Our target is a Drude plasma energy of 5.34 eV for Al3Ni2 (P-3m1), with a tolerance of 0.01 eV. The quantity to vary is the strain along [0001] under uniaxial stress. Calculations are done with PBEsol in the unnamed plane-wave code. Runs are possible only at the settings 0, +1, +2 and +3 %.

Step 1: run at 0 %. The value is 5.40 eV.

The first setting lies at the end of the range. Its value is too high. So the search continues on the one side that is left, with +1 %. This gives 5.38 eV.

We draw a straight line through the last two results. It meets the target near +3.0 %. We run at +3 %, the closest setting, and get 5.31 eV.

From the last two points, a straight line predicts the target at roughly +2.1 %. We choose +2 %, which is closest. The result is 5.33 eV.

The value matches the target within the tolerance. The search is complete after four runs.